**Finding a crystal with a given transverse speed of sound among crystals of space group I-4 that contain selenium**

Here is a search problem. Which of these 13 crystals of space group I-4 that contain selenium has a transverse speed of sound of 2.055 km/s to within 0.070 km/s? We answer it with VASP 6.6.1 at the r2SCAN level, one candidate after another. For each candidate, the mean nearest-neighbour distance is known from earlier calculations and is shown in the table.

| candidate | mean nearest-neighbour distance (Å) |
|---|---|
| AlCdCuHgSe4 | 2.474 |
| GaInCu2Se4 | 2.442 |
| Ga4Si2SeS | 2.406 |
| Al2CuAuSe4 | 2.430 |
| CaMgInAgSe4 | 2.619 |
| CdCuAgSiSe4 | 2.404 |
| Ga4SeC2S | 2.106 |
| In4SeC2S | 2.305 |
| AlCd2CuSe4 | 2.471 |
| Ga2CuAgSe4 | 2.451 |
| Al4SeC2S | 2.079 |
| Ga4SiGeSe2 | 2.434 |
| Cd4TeSeS2 | 2.603 |

Among crystals of space group I-4 that contain selenium, a larger mean nearest-neighbour distance has mostly gone with a lower transverse speed of sound in earlier results, which tells us where to look.

The first candidate is Al4SeC2S. Its transverse speed of sound comes out as 4.744 km/s. Too high a result points to a larger mean nearest-neighbour distance, and Cd4TeSeS2, at 2.603 Å, is calculated next, yielding 1.732 km/s. Being below the target, the result points to a smaller mean nearest-neighbour distance. For AlCdCuHgSe4 (mean nearest-neighbour distance 2.474 Å), the calculation gave 1.890 km/s. Drawing a straight line through the last two points, we expect the target near a mean nearest-neighbour distance of 2.339 Å. The closest candidate left is In4SeC2S, at 2.305 Å. Its result is 2.583 km/s. Using a linear estimate through the last two points, we aim for a mean nearest-neighbour distance of about 2.434 Å. That leads us to Ga4SiGeSe2, with 2.434 Å, and the result is 2.771 km/s. The result for Ga4SiGeSe2 moved away from the target, against the rule of thumb. So the mean nearest-neighbour distance is not all that counts here. Since the result exceeds the target, the next candidate has a larger mean nearest-neighbour distance. This is AlCd2CuSe4 (2.471 Å), which gives 2.030 km/s. So this crystal is the one we were looking for.